Goal: among 9 crystals with the zinc-blende structure, one with an elastic constant C44 of 184.09 GPa, within 2.00 GPa. I run AM05 in SIESTA on the candidates one after the other. The volume per atom for every candidate is known from previous runs. Here they are:

```
candidate,volume per atom (Å³)
GaP,20.483
InN,15.900
BP,11.766
InSb,35.422
AgBr,30.264
InP,25.949
InAs,28.943
CuBr,22.655
AlP,20.724
```

Earlier results for crystals with the zinc-blende structure show that those with a larger volume per atom mostly have a lower elastic constant C44. I use this to choose the next candidate. Candidate 1 is AgBr. Result: 7.09 GPa. Below target. Next candidate: BP, volume per atom 11.766 Å³, which is smaller. It gives 183.46 GPa. That matches 184.09 GPa within tolerance, so I have my crystal.